The task is to find the share of V replaced by Cr at which V3Si (Pm-3n) has a volume per atom of 12.00 Å³, within 0.08 Å³, using r2SCAN in GPAW. Calculations are available only at the following settings: 0, 16.7, 50, 83.3 and 100 %.

The first run, at 16.7 %, gives 12.64 Å³. A second run is needed to find the direction, since the value is too high. At 83.3 % it gives 11.52 Å³. The last two runs, joined by a straight line, meet the target at about 55 %. The run at 50 %, the nearest available, gives 12.03 Å³. With this value inside the tolerance, the search is complete after three runs.